# Solution: choosing one of the films that contain tellurium by its ionisation energy

The task is to pick from 12 films that contain tellurium one whose ionisation energy is 5.5 eV, to within 0.1 eV. I run PBEsol calculations in GPAW with local orbitals for one candidate after another. Before these calculations, I relaxed the crystal structures with r2SCAN. I start from the band gaps found in earlier calculations, listed here for each candidate.

```
candidate          crystal structure    film  band gap (eV)
PbTe(010)                  NiAs type  15.5 Å           0.40
GeSn2Te2Se(11-20)               P3m1   4.3 Å           0.93
RbInTe2(101)                  I4/mcm  11.3 Å           1.40
ZnHgTeSe(11-20)                 P3m1   8.6 Å           1.14
HgCdTe2(11-20)                  P3m1   6.9 Å           1.44
Zn5Te4Se(010)                     Cm   4.2 Å           2.63
Sc2GeTe4(100)                  I-4m2   8.7 Å           0.64
YTeCl(11-20)                  P6_3mc   6.4 Å           1.47
ZnCd2Te2Se(010)                 Imm2   6.6 Å           1.17
Ge2BiSbTe5(010)                   Cm  12.1 Å           0.65
SnPbTe2(110)                  P4/mmm   6.4 Å           0.84
Ge6TeSe5(010)                     Cm  11.9 Å           0.87
```

In earlier results for films that contain tellurium, the ionisation energy is mostly higher when the band gap is larger. This tells me which candidate to try.

I begin with GeSn2Te2Se(11-20) and get an ionisation energy of 4.6 eV. The value is too low, so the next candidate is YTeCl(11-20), with a larger band gap of 1.47 eV. It yields 4.9 eV. A linear estimate from the last two results gives a band gap of about 2.55 eV. The closest remaining candidate is Zn5Te4Se(010) (2.63 eV), which yields 5.5 eV. The result is within the tolerance, so this is the crystal I wanted.